We seek a crystal with a bulk modulus of 60.16 GPa, within 0.50 GPa, among 11 crystals that contain indium. Each candidate is calculated in turn with GFN1-xTB, using tblite 0.8.0.

The table below lists the mean nearest-neighbour distance for each candidate. These values come from earlier calculations.

```
candidate,structure,mean nearest-neighbour distance (Å)
AlGaIn2P4,Pmm2,2.44
Al4InP5,R3m,2.41
In6AsP5,R3,2.59
In2AsP,Ima2,2.59
ScIn6BN8,P-42m,1.94
AlGa3In2P6,C2,2.43
AlGaInP3,Imm2,2.44
Ga3In3AsP5,Cm,2.45
GaIn3AsN3,Amm2,2.16
Ga3InAsN3,P3m1,2.11
Al2Ga2InP5,Cm,2.41
```

Earlier work on crystals that contain indium links the mean nearest-neighbour distance to the bulk modulus inversely. Where the mean nearest-neighbour distance is larger, the bulk modulus mostly falls. This guides the selection. First, AlGaIn2P4 is examined. Its bulk modulus is 71.72 GPa. The result is above the target. Moving to a larger mean nearest-neighbour distance leads to In2AsP, whose mean nearest-neighbour distance is 2.59 Å. The calculation gives 59.94 GPa. This crystal is therefore the one sought, and the search ends.